Target: an elastic constant C11 of 316 GPa within 20 GPa, among 9 crystals of three elements. Each candidate is calculated in turn with PET-OMat-S in UPET. Values of mean nearest-neighbour distance for the candidates, taken from earlier calculations:

```
candidate,structure,mean nearest-neighbour distance (Å)
TiTaC,P3m1,2.155
Nb5MoN6,P-6m2,2.208
BaNiCu2,R3m,2.597
HgPb2Te3,P-3m1,3.192
ZnAl2O4,spinel,1.940
La2AlAg5,R-3m,2.957
Ti4TaC5,R-3m,2.178
Ti2Al9W,P4/mmm,2.780
Zr2TaSi2,P4/mbm,2.594
```

Earlier results for crystals of three elements show that a larger mean nearest-neighbour distance mostly goes with a lower elastic constant C11. This guides the choice among the candidates.

1. The first candidate is Nb5MoN6, with an elastic constant C11 of 531 GPa.
2. The result is too high, so Ti2Al9W follows, with a larger mean nearest-neighbour distance of 2.780 Å. It yields 144 GPa.
3. The last two results, joined by a straight line, reach the target at a mean nearest-neighbour distance of about 2.526 Å. Of the remaining crystals, Zr2TaSi2 with 2.594 Å is closest. It gives 293 GPa.

Mean nearest-neighbour distance of the wanted crystal, as inferred from the results and the search rule: between 2.208 Å and 2.594 Å. No untried candidate lies in this range, so the search stops here. The closest value, 293 GPa, belongs to Zr2TaSi2.